For ScInN2 (P4/mmm), the strain along [001] under uniaxial stress is varied until the transverse strain comes within 0.03 % of 0.20 %, with each setting calculated in Quantum ESPRESSO 7.5 at the LDA level. Runs are restricted to the settings -1, -0.5, +0.5 and +1 %.

The first run is made at +1 % and gives -0.26 %. The value obtained so far is too low. Since a crystal that is stretched in one direction usually shrinks across it, the next run is made with +0.5 %, which gives -0.13 %. A linear estimate places the target at about -0.77 %. Since -1 % is the nearest setting available, the next run is made there, with a result of 0.28 %. From a linear estimate based on the last two results, the target is expected near -0.71 %. The closest setting that can be used is -0.5 %, where 0.14 % is obtained. No setting meets the tolerance. The target of 0.20 % lies between the results for the neighbouring settings -1 % and -0.5 %, but neither result is close enough. The closest is -0.5 %, with 0.14 %. A straight line between the two results reaches the target at about -0.71 %.